## Finding the pressure at which BiPO4 (Cmcm) reaches a set lattice parameter b

Target: a lattice parameter b of 6.291 Å for BiPO4 (Cmcm), with a tolerance of 0.010 Å. The setting to vary is the pressure, and the calculations use PBEsol in GPAW 26.7.0. We can only run the calculations at 0, 3, 6 and 12 GPa.

Run one is at 6 GPa. It gives 6.233 Å. Because pressure usually shortens the lattice parameters and the current value is too low, the next setting to try is 0 GPa. This yields 6.365 Å.

A straight line through the last two runs reaches the target at about 3.4 GPa. The nearest available setting is 3 GPa, which gives 6.287 Å. This meets the target of 6.291 Å within the tolerance. The search is complete.